Here the task is to pick, out of 14 crystals that contain phosphorus, one whose density is 3.461 g/cm³, within 0.100 g/cm³. Each candidate is run separately with r2SCAN in VASP 6.6.1. Below is the mean atomic mass of each candidate, which is known in advance.

\begin{tabular}{lrr}
\hline
candidate & structure & mean atomic mass (u) \\
\hline
InP & P4\_2/mnm & 72.9 \\
ScNiP & half-Heusler & 44.9 \\
Ga4InP5 & Cm & 54.9 \\
In4BP5 & Cm & 62.5 \\
DyP & rock salt & 96.7 \\
SiP2C & Pmn2\_1 & 25.5 \\
Na7Ag2P3 & C2/m & 39.1 \\
BaCd2P2 & P-3m1 & 84.8 \\
Al2PO5 & P-1 & 20.6 \\
Ca2SnPCl3 & P4/mmm & 48.0 \\
Al2Tl2SbAsP2 & Pm & 90.2 \\
In6P5N & P31m & 71.5 \\
BaSn2AsP & P4mm & 96.1 \\
CaAgP & P-62m & 59.6 \\
\hline
\end{tabular}

Going by earlier results for crystals that contain phosphorus, those with a higher mean atomic mass mostly have a higher density. This guides which one to try. I began with In4BP5 and got a density of 4.638 g/cm³. That is too high, so a crystal with a lower mean atomic mass comes next: ScNiP, whose mean atomic mass is 44.9 u. It gives 4.941 g/cm³. That moved away from the target for ScNiP, so the rule based on mean atomic mass clearly has limits. To bring the value down, Al2PO5 is next, as its mean atomic mass is lower (20.6 u). The result is 3.523 g/cm³. It falls within the tolerance, so the crystal has been found.